## Finding the biaxial strain in the (0001) plane that gives ZrHf4Ta5Si6 (P3) a chosen mean nearest-neighbour distance

The question is which biaxial strain in the (0001) plane gives ZrHf4Ta5Si6 (P3) a mean nearest-neighbour distance of 2.662 Å, with a tolerance of 0.003 Å. Runs with PBEsol in GPAW settle it. We can run the calculation only at 0, +1.2, +2.4 and +3.6 %.

We start the search at 0 %, which gives 2.644 Å.

The value so far is too low. Since stretching a crystal usually moves its atoms apart, the next run moves to +1.2 %, which gives 2.661 Å.

The value falls within the tolerance, which concludes the search.